The strain along [0001] under uniaxial stress needed for a chosen density in K2LiOs2O6 (R-3)

Target: a density of 6.029 g/cm³ for K2LiOs2O6 (R-3), with a tolerance of 0.005 g/cm³. We vary the strain along [0001] under uniaxial stress and calculate each case with PBE in VASP. Any run has to use one of -2.4, -1.6, -0.8 and 0 %. Settings in between are not available.

We start at 0 % and get 5.923 g/cm³.

The current value is too low, and stretching a crystal usually lowers its density. So the next run uses -1.6 %. The result is 5.994 g/cm³.

A straight line through the last two runs reaches the target at about -2.39 %. The nearest available setting is -2.4 %, and it gives 6.028 g/cm³.

The result matches 6.029 g/cm³ within the tolerance, which ends the search after three runs.